Finding the right shear strain between [001] and [010] for the maximum zone-centre phonon frequency without LO shift of KNbO3 (Amm2)

You wanted to know what shear strain between [001] and [010] brings the maximum zone-centre phonon frequency without LO shift of KNbO3 (Amm2) to 620.6 cm⁻¹, give or take 1.0 cm⁻¹. I ran PBE calculations in VASP 6.6.1 to find out. The calculations can only be run at 0, +1.5, +3 and +4.5 %.

At 0 %, the starting point, the result was 604.9 cm⁻¹. The first run used a setting at one end of the range, and its result was too low. That leaves only the settings on one side, so I tried +1.5 % next, which gave 609.6 cm⁻¹.

A linear estimate from the last two points puts the target at roughly +5.0 %, so the next run was at +4.5 %, the closest available setting, giving 633.5 cm⁻¹. Drawing a straight line through the last two results gives about +2.9 % for the target. The closest setting I could use was +3 %, and there the result was 619.9 cm⁻¹. That falls within the tolerance, so no further runs were needed.